## The volume per atom of In5As2P3 (R3m) and the pressure that delivers it

The question is simple: for which pressure does the volume per atom of In5As2P3 (R3m) come to 25.895 Å³, within a margin of 0.100 Å³? Calculations with PBEsol in Quantum ESPRESSO supply the answer. The choice is limited, as the calculations can be carried out only at 0, 1.5, 3 and 6 GPa.

The first run, at 0 GPa, gives 26.447 Å³. At this point the value is too high. It is well established that pressure lowers the volume per atom, so 1.5 GPa is the sensible next step. It gives 25.851 Å³. That lies within the tolerance, and no further runs are needed.